### Selection among crystals of space group P4/mmm that contain iron by net spin moment per atom

Calculations with LAK in VASP are used to find, among 15 crystals of space group P4/mmm that contain iron, one with a net spin moment per atom of 0.73 μB within 0.09 μB. Each calculation treats a single candidate. Structural relaxation preceded the calculations and was carried out with PBE.

The following table lists the candidates together with their density of states near the Fermi level, taken from earlier calculations.

\begin{tabular}{lr}
\hline
candidate & DOS within 0.2 eV of the Fermi level (states/eV per atom) \\
\hline
MnFe3 & 0.659 \\
MnCr2Fe & 0.924 \\
NbFePb2O6 & 0.050 \\
Ca2NbFeO6 & 0.085 \\
FePbCO2 & 0.128 \\
Ca2FeSbO6 & 0.080 \\
Mn2FePt & 0.627 \\
CaFeCO2 & 0.187 \\
FeNiPt2 & 0.508 \\
MnFe3Co2 & 0.439 \\
BaFeCO2 & 0.151 \\
Sr2FePtO6 & 0.366 \\
MnFeW2 & 0.597 \\
CaFe2PbO6 & 0.106 \\
LaFeSO2 & 0.259 \\
\hline
\end{tabular}

Earlier results for crystals of space group P4/mmm that contain iron show that those with a higher density of states near the Fermi level mostly have a larger net spin moment per atom. This guides the choice of the next candidate. Starting with MnFe3, one obtains 2.82 μB. Since the value is too high, the search moves to a lower density of states near the Fermi level and takes NbFePb2O6 (0.050 states/eV per atom), which yields 0.50 μB. A linear estimate from the last two results puts the target near a density of states near the Fermi level of 0.110 states/eV per atom. The closest remaining candidate is CaFe2PbO6, with 0.106 states/eV per atom, which yields 0.80 μB. This crystal is therefore the one sought, and the search ends.